# Share of I replaced by Br as a control on the mean nearest-neighbour distance of CdHg3I8 (Pmm2)

At which share of I replaced by Br does the mean nearest-neighbour distance of CdHg3I8 (Pmm2) come to 2.688 Å, within 0.007 Å? Calculations with PBE+D3(BJ) in VASP are used to answer this. Runs are possible at 0, 37.5, 62.5, 75 and 100 % only, so the answer has to be one of these settings.

The first run, at 62.5 %, gives 2.706 Å. This is too high, and one run does not show which way to go, so a second run is made at 75 %. It gives 2.689 Å. This is within the tolerance, and the search ends after two runs.